### Tuning the lattice parameter a of BSb (zinc blende) by share of Sb replaced by As

Calculations with PBEsol, run in VASP, were set up to find the share of Sb replaced by As at which the lattice parameter a of BSb (zinc blende) reached 5.0092 Å, give or take 0.0200 Å. Only a fixed set of settings was available for the simulations: 0, 25, 50, 75 and 100 %.

At 25 %, the starting point, the result was 5.1224 Å. The first value was too high. Without knowing which way to move, we ran a second calculation at 75 %, which gave 4.8961 Å. Fitting a straight line to the last two runs gave an estimate of about 50 %. The closest available setting was 50 %, and it yielded 5.0103 Å. That was close enough to 5.0092 Å, and the search ended after three runs.